### Tuning the volume per atom of ZnAg2SiO4 (Pc) by share of O replaced by S

Goal: a volume per atom of 17.95 Å³ for ZnAg2SiO4 (Pc), within 0.40 Å³, by choice of share of O replaced by S. The runs are done with r2SCAN in VASP 6.6.1. Only the settings 0, 25, 62.5, 87.5 and 100 % are available for runs.

The first run, at 25 %, gives 14.57 Å³.

This is too low, and one run does not show which way to go. A second run at 62.5 % gives 17.77 Å³.

This meets the target of 17.95 Å³ within the tolerance, and the search stops.